Using MS2 in GPAW 26.7.0, we look for the biaxial strain in the (0001) plane at which ScAlGa2O6 (R3) has a minimum direct gap of 4.68 eV, give or take 0.02 eV. We did not relax the structures with the same method: that step was done with PBEsol. The workflow can run calculations only at -2.25, -1.5, -0.75 and 0 %.

A first run at 0 % yields 4.49 eV.
Since the first run already sat at one end of the range and fell short, the search can only continue in one direction. The next run uses -0.75 % and returns 4.68 eV.
That is close enough to 4.68 eV to fall within the tolerance, and the search stops after two runs.